We want to find the biaxial strain in the (010) plane at which the minimum direct gap of YSc2In3N6 (C2/m) reaches 2.91 eV, within 0.01 eV. To answer this, we run HSE03 calculations in VASP 6.6.1. All structures had first been relaxed with PBEsol, and the calculations were then done on those structures. For this question, results are available only for 0, +0.5, +1 and +1.5 %.

A first run at 0 % gives a value of 3.07 eV.

Too high at the first, end-of-range setting. That leaves settings on one side only. The next, +1 %, gives 2.95 eV.

A straight line through the last two runs reaches the target at about +1.33 %. The nearest setting available is +1.5 %, which gives 2.89 eV.

The search ends without a matching setting. The settings +1 % and +1.5 % are neighbours, and the target of 2.91 eV lies between their results, but neither result falls within the tolerance. The closer of the two is +1.5 %, with 2.89 eV. A straight line between the two results would reach the target at about +1.33 %.